## Finding the biaxial strain in the (001) plane at which Al5GaAs6 (Pmm2) reaches a target density

At which biaxial strain in the (001) plane does the density of Al5GaAs6 (Pmm2) reach 3.78 g/cm³, within 0.01 g/cm³? We answer this with PBE calculations in VASP 6.6.1. The available settings are -3, -1.5, 0, +1.5 and +3 %. Runs at any other setting are not possible.

Our first calculation is at 0 %. It yields 3.84 g/cm³. The last run gives a value that is too high. The next setting follows from the fact that stretching a crystal usually lowers its density. It is +3 %, and it gives 3.73 g/cm³.

The linear estimate from the last two runs is about +1.6 %. The closest setting we can use is +1.5 %. There the result is 3.78 g/cm³. This meets the target. The search is over after three runs.